### Finding a crystal with a target longitudinal speed of sound among crystals of space group P3m1

This search targets a longitudinal speed of sound of 6.02 km/s (within 0.10 km/s) among 12 crystals of space group P3m1. I calculate candidates one by one with MACE-MPA-0 in MACE.

Below, the candidates are listed with their mean atomic mass, which is already known.

\begin{tabular}{lr}
\hline
candidate & mean atomic mass (u) \\
\hline
In8Sb3As3P2 & 98 \\
Co2NiRh & 70 \\
FeNi2Rh & 69 \\
Al3SbP2 & 44 \\
HgSiAsN & 79 \\
Mg3Zn2CdO6 & 34 \\
Si8Ge3Sn & 47 \\
SrZn2SbAs & 83 \\
LiAlS2 & 25 \\
ZrNb2VN4 & 48 \\
FeNi2Ir3Si3 & 93 \\
MgCu3O4 & 35 \\
\hline
\end{tabular}

Among crystals of space group P3m1, a higher mean atomic mass has mostly gone with a lower longitudinal speed of sound in earlier results, and I rely on this to choose among the candidates.

The first candidate is FeNi2Ir3Si3, for which I obtain 4.81 km/s. The value lies below the target, so I select Co2NiRh, with a lower mean atomic mass of 70 u. I find 5.96 km/s. This crystal matches the target of 6.02 km/s within the tolerance, so it is the one I was looking for. The search took two runs.